For NbC (rock salt), we search for the pressure that yields a volume per atom of 10.91 Å³ within 0.01 Å³, running PBEsol calculations in Quantum ESPRESSO. We restrict the runs to 0, 2.5, 5 and 7.5 GPa, and no intermediate settings are computed.

A first run at 0 GPa returns 10.99 Å³.

The current result is too high, and pressure lowers the volume per atom. The next run therefore uses 2.5 GPa and yields 10.91 Å³. The value now falls within the tolerance, which ends the search after two runs.